For In6TeSe2S3 (Cm), runs with HSE06@PBE in GPAW 26.7.0 were used to locate the strain along [100] under uniaxial stress that gives a band gap of 1.129 eV ± 0.010 eV. The geometries used here were obtained from an earlier relaxation with PBE+D3(BJ). Calculations are available only at the following settings: -3.6, -2.4, -1.2 and 0 %.

The first run, at -2.4 %, gives 1.155 eV. Being too high, the result calls for a second run. With no direction known from one run, -1.2 % is chosen, giving 1.081 eV. The search ends without a match. Settings -2.4 % and -1.2 % are neighbours, and their results bracket 1.129 eV, yet both fall outside the tolerance. Linear interpolation places the target at roughly -2.0 %. The nearest result is that of -2.4 %, namely 1.155 eV.